**Biaxial strain in the (0001) plane needed for a chosen mean nearest-neighbour distance in GeC (P3m1)**

Question: at which biaxial strain in the (0001) plane does the mean nearest-neighbour distance of GeC (P3m1) reach 1.95 Å, within 0.01 Å? We answer this with GFN1-xTB calculations in tblite. The list of possible settings is fixed: -4.5, -3, -1.5 and 0 %. Runs at other settings are not possible.

We start at -3 %. The result is 1.97 Å. So far the result is too high. From physics, stretching a crystal usually moves its atoms apart. The next setting is chosen on the side this points to. -4.5 % gives 1.95 Å. That is within the tolerance of the target. The search ends here.